The task is to find the biaxial strain in its plane at which Bi2S3 (single layer) has a band gap of 0.96 eV, within 0.02 eV. I use LDA in GPAW for the calculations. Runs are available at -2, -1, 0, +1 and +2 % and at no other setting.

At +2 %, the first result is 0.77 eV. Too low on the first run, at a setting that cannot be pushed further: so the remaining candidates all lie on one side. The next run uses +1 % and gives 0.87 eV. I fit a straight line to the last two runs and read off about +0.1 %. The run at 0 %, the nearest available setting, gives 0.96 eV. The result lies within the tolerance, so I am done after three runs.